# Target mean nearest-neighbour distance for Si2SnC (Pmm2): search over pressure

The aim is to find the pressure at which the mean nearest-neighbour distance of Si2SnC (Pmm2) reaches 2.053 Å, within 0.003 Å. This is determined by calculations with PBE in the unnamed plane-wave code. Runs can be performed at 0, 3, 6, 9 and 12 GPa, and at no other setting.

The first run, at 0 GPa, gives 2.114 Å. It is known that pressure usually brings the atoms closer together. As the value was too high, the search moved to 6 GPa, and the result was 2.079 Å.

The last change moved toward the target but fell short, so the next run is at 9 GPa, further in the same direction. It gives 2.064 Å. A linear estimate based on the last two runs points to about 11.2 GPa, and the nearest available setting, 12 GPa, yields 2.051 Å. This meets the target: at 12 GPa, the value is 2.051 Å, found after four runs.